Finding a target band gap among crystals that contain oxygen

Among 12 crystals that contain oxygen, we seek one whose band gap is 0.5 eV, to within 0.1 eV. Runs in Quantum ESPRESSO with PBEsol give the band gap candidate by candidate. From earlier calculations, the candidates have the following mean nearest-neighbour distances:

```
candidate,mean nearest-neighbour distance (Å)
Li7SbO6 (R3),1.92
Ba2HgPdO4 (P4/mmm),2.18
ZnCdSe2O6 (P2_1/c),1.82
Na2MoSiO6 (R-3),1.93
CaHf2PbO6 (Pmm2),2.08
CaSO4 (I4_1/a),1.64
In2O3 (R3m),2.12
La2YScO6 (Amm2),2.19
AuO2 (Fd-3m),2.10
ZrTiPb2O6 (Cm),2.01
LiAg7O4 (C2/m),1.98
Nb2SnO6 (P-3m1),2.06
```

Earlier results for crystals that contain oxygen show a trend: as the mean nearest-neighbour distance grows, the band gap mostly falls. This trend steers the choice of the next candidate.

The first candidate is Na2MoSiO6, with a band gap of 1.5 eV. The result exceeds the target. We move to a larger mean nearest-neighbour distance and pick ZrTiPb2O6 (2.01 Å), which gives 2.7 eV. For ZrTiPb2O6, the value moves the wrong way. The mean nearest-neighbour distance alone does not settle the outcome. Since the value is too high, we choose Ba2HgPdO4, whose mean nearest-neighbour distance is larger at 2.18 Å. Its result is 0.0 eV. A straight line through the last two results puts the target at a mean nearest-neighbour distance of about 2.15 Å. Of the remaining candidates, In2O3 comes closest (2.12 Å) and gives 0.6 eV. The value falls within the tolerance, which makes this the crystal the search looks for.